The question addressed here is which of 12 films that contain tellurium has an ionisation energy of 5.20 eV, within 0.02 eV. The ionisation energy is calculated for one candidate at a time with PBE in the unnamed code.

The table below lists the band gap of every candidate, taken from earlier calculations.

\begin{tabular}{lrrr}
\hline
candidate & crystal structure & film & band gap (eV) \\
\hline
Mg5TeSe3S(100) & Imm2 & 4.3 Å & 2.490 \\
AlGaTeO6(100) & P-42\_1m & 4.6 Å & 1.845 \\
In2Te2S(010) & Cm & 4.3 Å & 1.613 \\
Ga2Ag2TeS3(110) & – & 8 Å, Te at the surface & 1.668 \\
CsVAs2Te7(100) & C2 & 5.3 Å & 0.277 \\
Hg5Te2S3(11-20) & R3m & 8.8 Å & 0.925 \\
CdPbTeS(11-20) & R3m & 8.5 Å & 1.806 \\
Mg2Cd2TeSe3(11-20) & P3m1 & 6.6 Å & 2.037 \\
ZnHg2TeS2(100) & Imm2 & 6.4 Å & 1.184 \\
Cd2HgTe2Se(010) & Imm2 & 6.9 Å & 1.050 \\
CdTe(11-20) & wurtzite & 9.3 Å & 1.582 \\
Zn2Cd2Te3Se(11-20) & R3m & 8.9 Å & 1.419 \\
\hline
\end{tabular}

The choice of candidates rests on earlier findings for films that contain tellurium, according to which their band gaps and ionisation energies mostly increase together. The first calculation concerns Zn2Cd2Te3Se(11-20) and yields an ionisation energy of 5.36 eV. Because this value is above the target, the next calculation concerns ZnHg2TeS2(100), whose band gap is smaller, at 1.184 eV. It returns 5.58 eV. Against the expectation from the rule of thumb, ZnHg2TeS2(100) gives a value further from the target. The band gap is therefore not the sole factor, and the search proceeds. Since the value exceeds the target, the search turns to a crystal with a smaller band gap, namely Cd2HgTe2Se(010) (1.050 eV). The result is 5.21 eV. This crystal is therefore the one sought, and the search concludes.